## MgZnTe2 (P-4m2): finding the biaxial strain in the (001) plane that gives a chosen band gap

I looked for the biaxial strain in the (001) plane at which the band gap of MgZnTe2 (P-4m2) hits 2.350 eV (tolerance 0.010 eV), using HSE06@PBE in GPAW. Geometries come from an earlier relaxation with PBEsol. Runs are only available at 0, +1, +2 and +3 %.

First run at 0 %, result 2.413 eV. The value from the first run, at the edge of the available settings, is too high. That leaves one direction only, and +1 % gives 2.345 eV. Close enough to 2.350 eV, so that ends the search after two runs. For exactly 2.350 eV, interpolation gives about +0.93 %.